A worked search: matching a target minimum direct gap among crystals of three elements

We want to find, among 11 crystals of three elements, a crystal with a minimum direct gap of 1.1 eV, allowing 0.1 eV either way. The minimum direct gap is calculated for one candidate after another with PBE in SIESTA.

The table below gives the mean atomic mass of each candidate, which we know beforehand.

| candidate | structure | mean atomic mass (u) |
|---|---|---|
| TlBiTe2 | R-3m | 167.14 |
| Ge2SiN4 | R3m | 32.77 |
| Sc2CdS4 | I-42d | 47.22 |
| Ga2Ge2O7 | Fd-3m | 36.06 |
| Pb7Se3S4 | R-3m | 129.68 |
| Al4AsP3 | Amm2 | 34.47 |
| SiCO4 | P6_3 | 17.35 |
| HfSn3O8 | P-4m2 | 55.22 |
| AlAgO2 | R-3m | 41.71 |
| Ti2N2O | Cmc2_1 | 27.95 |
| HfTiO4 | C2/m | 48.39 |

A useful pattern from earlier results: among crystals of three elements, a higher mean atomic mass mostly comes with a smaller minimum direct gap. We will use this as a guide.

Our first calculation is for Ti2N2O, with a result of 2.1 eV. Too high. The next candidate should have a higher mean atomic mass, so we take HfSn3O8, at 55.22 u, and get 1.1 eV. This lies within the tolerance, so the search ends with this crystal.